To find, among 12 crystals of space group Immm that contain platinum, the one with a maximum zone-centre phonon frequency without LO shift of 278.94 cm⁻¹, within 9.00 cm⁻¹, I calculated the candidates one by one using PET-OMat-S in UPET.

From earlier calculations, the bulk modulus of each candidate is already known, as the table below shows.

| candidate | bulk modulus (GPa) |
|---|---|
| Pd2Pt4Si2Ge | 172 |
| Co2PtSi6 | 167 |
| Ni4PtSi10 | 150 |
| Pt2Os | 283 |
| MnNi5PtRu | 185 |
| Pt4Ru | 249 |
| Co2PtGe6 | 118 |
| Al6Co2Pt | 119 |
| Mn2Pt | 180 |
| CoPt2Si6 | 154 |
| Fe2CoPt | 177 |
| MnCoNi5Pt | 181 |

Since earlier results for crystals of space group Immm that contain platinum show that a higher bulk modulus mostly comes with a lower maximum zone-centre phonon frequency without LO shift, I let this guide the choice. The first candidate was Pt2Os, with a maximum zone-centre phonon frequency without LO shift of 168.47 cm⁻¹. To bring the value up, the next candidate needed a lower bulk modulus, so I took Pt4Ru (249 GPa), which gave 179.56 cm⁻¹. Since the result was below the target, I moved to MnNi5PtRu, with a lower bulk modulus of 185 GPa, and got 257.46 cm⁻¹. The last two results, joined by a straight line, point to a bulk modulus of about 167 GPa. Among the remaining crystals Co2PtSi6 is closest, with 167 GPa, and it gave 395.96 cm⁻¹. A straight line through the last two results puts the target at a bulk modulus of about 182 GPa. Of the crystals left, MnCoNi5Pt comes nearest, at 181 GPa, and it gave 273.25 cm⁻¹. That matches 278.94 cm⁻¹, so this crystal is the one the search was after.